The question is which of 14 crystals of three elements reaches an elastic constant C13 of 51.5 GPa, to within 7.0 GPa. Each candidate is calculated separately with SevenNet-0, using SevenNet.

Before choosing, we collect what is already known. Earlier calculations provide the mean nearest-neighbour distance for each candidate:

```
candidate,structure,mean nearest-neighbour distance (Å)
GePb3Se4,P4/mmm,2.980
Zr3NbO8,R-3m,2.198
Zn3Te2Se,I-4m2,2.595
ThSbTe,P4/nmm,3.237
Ba2IN,R-3m,3.047
TaSi4C5,R3m,1.906
K5NaTe3,P-62m,3.308
SnSiO3,R32,1.911
YAlO3,R32,2.026
Y3GaO6,R3,2.119
Al3Ga2As5,R3m,2.479
Zr2NbO6,I4/mmm,2.201
Fe8ReW3,P3m1,2.436
Co6Ni5Ru3,P3m1,2.489
```

To decide which candidate to try, we use what is known about crystals of three elements. Earlier results show that those with a larger mean nearest-neighbour distance mostly have a lower elastic constant C13.

The first calculation is for Y3GaO6 and gives 93.8 GPa.

The result is above the target. The next choice is a crystal with a larger mean nearest-neighbour distance: Fe8ReW3, at 2.436 Å. It gives 178.0 GPa.

Here the rule of thumb fails. The result for Fe8ReW3 moved away from the target, so the mean nearest-neighbour distance is not the whole story. We keep searching. To lower the result, we choose a larger mean nearest-neighbour distance. The candidate ThSbTe (3.237 Å) gives 47.8 GPa.

This matches the target of 51.5 GPa within the tolerance, so this crystal is the one we are looking for.